Calculations with bond-order in LAMMPS were made one candidate at a time to find which of 9 crystals that contain cadmium had a transverse speed of sound of 1.861 km/s, with a tolerance of 0.005 km/s.

The table below lists the volume per atom of the candidates, taken from earlier calculations.

```
candidate	structure	volume per atom (Å³)
Zn4CdTe5	R3m	28.58
ZnCd7Te8	P3m1	33.17
ZnCdTe2	P3m1	30.71
Cd2TeSe	P3m1	30.67
Zn2CdTe3	C222_1	29.48
Cd4Te3Se	P-43m	32.32
Cd2TeSe	R3m	30.66
ZnCdTe2	P-4m2	30.61
Zn5CdTe6	P31m	28.41
```

Among crystals that contain cadmium, a larger volume per atom had mostly gone with a lower transverse speed of sound in earlier results. The choice of candidates followed this trend.

Starting with Zn5CdTe6, the calculation gave 1.911 km/s. This was too high, so a crystal with a larger volume per atom was taken next: Zn2CdTe3, whose volume per atom was 29.48 Å³. It gave 1.868 km/s. The value lay above the target. The next candidate therefore had a larger volume per atom: Cd2TeSe (R3m), with 30.66 Å³, which gave 1.737 km/s. The result fell short of the target, and a candidate with a smaller volume per atom was chosen, ZnCdTe2 (P-4m2) at 30.61 Å³. This gave 1.862 km/s. It was thus the crystal that had been looked for, with a result matching the target of 1.861 km/s.